Task: find the share of S replaced by Se that gives Li2SO4 (P2_1/c) a mean nearest-neighbour distance of 1.704 Å, within 0.006 Å. The answer comes from r2SCAN calculations done in the unnamed plane-wave code. Runs can only be done at 0, 25, 50, 75 and 100 %.

At 75 %, the first value is 1.692 Å.

The value is too low. With only one run the direction is unknown, so the next run is at 25 %. It gives 1.634 Å.

That step moved away from the target. So the next run goes the other way, to 100 %. It gives 1.721 Å.

The search ends without a match. Between 75 % and 100 %, two adjacent settings, the result passes 1.704 Å, yet neither lands within the tolerance. 75 % comes closest, giving 1.692 Å. Interpolating linearly between them gives a setting of about 85 %.